## Finding the biaxial strain in the (001) plane that gives HfTi3O8 (P2/m) a desired mean nearest-neighbour distance

We next determine the biaxial strain in the (001) plane that gives HfTi3O8 (P2/m) a mean nearest-neighbour distance of 1.995 Å, within 0.001 Å, through a series of PBE calculations in VASP 6.6.1. Runs are available at -2.4, -1.2, 0, +1.2 and +2.4 % and at no other settings.

A first run at 0 % returns 1.990 Å. The value so far is too low. Since stretching a crystal usually moves its atoms apart, the next run moved to +1.2 %, which gave 1.995 Å. This is close enough to 1.995 Å to satisfy the tolerance, and the search stops at this point.